The biaxial strain in the (0001) plane is sought at which the mean nearest-neighbour distance of TiNb3N4 (P-6m2) comes to 2.1780 Å (tolerance 0.0020 Å). Method: PBE in VASP 6.6.1. The available settings are -3, -2, -1 and 0 %, and no others.

Start at 0 %, which gives 2.2075 Å. The value is too high. Since stretching a crystal usually moves its atoms apart, the next setting is −1 %, which gives 2.1970 Å. Drawing a straight line through the last two results gives roughly −2.8 %. The closest setting, −3 %, yields 2.1770 Å. The target of 2.1780 Å is met within the tolerance, and the search stops here.